We sought the pressure at which the lattice parameter b of TaMo7 (C2/m) reaches 8.9359 Å, within 0.0080 Å. The lattice parameter b was calculated with PBE in SIESTA 5.4.2. Only 0, 4, 8 and 16 GPa are available as settings for the runs.

At 0 GPa, the result is 8.9999 Å. It is known that pressure usually shortens the lattice parameters. The result so far was too high, so the next setting was 4 GPa. This gave 8.9550 Å. The step was in the right direction but too short. A run at 16 GPa gives 8.8380 Å. Between 4 GPa and 16 GPa the result crosses the target, so the next setting is 8 GPa. It gives 8.9139 Å. 4 GPa and 8 GPa are adjacent settings, and the target of 8.9359 Å falls between their results. Neither result lies within the tolerance. The search therefore ends without a match. The nearest result is 8.9550 Å, from 4 GPa. By linear interpolation, the target would be reached near 5.9 GPa.

The table below lists all runs in the order in which they were made.

| pressure (GPa) | b (Å) |
|---|---|
| 0 | 8.9999 |
| 4 | 8.9550 |
| 16 | 8.8380 |
| 8 | 8.9139 |